We look for a crystal with a volume per atom of 15.081 Å³, within 0.500 Å³. There are 15 crystals that contain phosphorus to choose from. Each candidate is calculated on its own, with HSE06 in VASP 6.6.1.

Each candidate has a known mean atomic mass. You find it in the following table.

| candidate | structure | mean atomic mass (u) |
|---|---|---|
| Be2SiGeP4 | I-4 | 30.33 |
| ZnAgPO4 | I-4 | 38.32 |
| Al4Sb3P | P-43m | 63.02 |
| ZnSnAsP | I2_12_12_1 | 72.50 |
| MgGeAsP | I2_12_12_1 | 50.71 |
| Al4Sb2AsP | Cm | 57.17 |
| Zn4Si3SnP8 | C2 | 44.52 |
| Mg3PN | Pm-3m | 23.58 |
| Al2PN | P3m1 | 24.74 |
| Ca8Bi3PO2 | Amm2 | 72.18 |
| MgGeP2 | I-42d | 39.72 |
| InB4Sb4P | I-4 | 67.61 |
| Zn2SiSnP4 | I-4 | 50.18 |
| Ga4As3P | P-43m | 66.83 |
| Mg2AsP7 | P1 | 34.04 |

Among crystals that contain phosphorus, the volume per atom is mostly larger where the mean atomic mass is higher. This is known from earlier results. We choose candidates with it in mind.

The first candidate is MgGeAsP. The calculation gives 23.218 Å³. The result is too high, so we go to a lower mean atomic mass. The next candidate is Mg3PN (mean atomic mass 23.58 u). We get 14.241 Å³. A straight line through the last two results reaches the target at a mean atomic mass of about 26.12 u. The nearest remaining candidate is Al2PN, with 24.74 u. We get 14.899 Å³. The search ends here, after three runs. This is the crystal we looked for.